### A screen of crystals of four elements for a given effective electron mass

Which of 12 crystals of four elements has an effective electron mass of 1.189 mₑ, within 0.020 mₑ? We calculate the effective electron mass for one candidate at a time, with r2SCAN in the unnamed plane-wave code.

Below is the minimum direct gap of each candidate, as found in earlier calculations.

| candidate | structure | minimum direct gap (eV) |
|---|---|---|
| Na2MgC2O6 | R-3 | 5.38 |
| Al3In2As2P3 | R3m | 1.55 |
| SrMg2AsP | P4mm | 2.11 |
| Tl3AsSe2S | Cm | 0.98 |
| MgPb3Te2Se2 | R3m | 1.04 |
| ScPb2BiO6 | Fm-3m | 2.55 |
| ZnInTlO4 | R3m | 0.37 |
| KLaZr2O6 | P4/mmm | 3.82 |
| CsBa2AsBr2 | P-6m2 | 1.36 |
| Ba2CaZr3O9 | P-3m1 | 4.00 |
| MgSnAsP | I2_12_12_1 | 1.37 |
| Ba2ZrPbO6 | Fm-3m | 2.83 |

Among crystals of four elements, a larger minimum direct gap mostly goes with a larger effective electron mass. Earlier results show this. It guides our choice. The first candidate is Tl3AsSe2S. Its effective electron mass comes out as 0.372 mₑ. The result is too low. A crystal with a larger minimum direct gap should help. We choose Na2MgC2O6, at 5.38 eV, and get 1.192 mₑ. With this crystal the search is complete.